## Results of the maximum zone-centre phonon frequency without LO shift search over crystals that contain iron

The question was which of 12 crystals that contain iron has a maximum zone-centre phonon frequency without LO shift of 314 cm⁻¹, within 7 cm⁻¹. I calculated the maximum zone-centre phonon frequency without LO shift one candidate at a time with r2SCAN in VASP.

The table below collects the mean nearest-neighbour distance of the candidates from earlier calculations.

| candidate | structure | mean nearest-neighbour distance (Å) |
|---|---|---|
| ZrInFeCo | F-43m | 2.6922 |
| FeSe2 | Pnnm | 2.3609 |
| TaAlFe2 | Heusler | 2.5402 |
| FeO | rock salt | 2.1324 |
| Zr2Fe | I4/mcm | 2.6974 |
| VFeBi | half-Heusler | 2.5522 |
| FeSn | P6/mmm | 2.6784 |
| FeCo3 | Cu3Au type | 2.5004 |
| FePd | CsCl type | 2.6328 |
| AlFe3 | Fm-3m | 2.5034 |
| FeNi2Si | Heusler | 2.4293 |
| Fe2PtPb | F-43m | 2.7498 |

The guide here was a trend from earlier results for crystals that contain iron, in which a larger mean nearest-neighbour distance mostly comes with a lower maximum zone-centre phonon frequency without LO shift. FeO came first and gave 326 cm⁻¹. Since the result was too high, I moved to a crystal with a larger mean nearest-neighbour distance, FeSe2 (2.3609 Å), and got 318 cm⁻¹. That puts it within the tolerance, so I stopped the search with this crystal.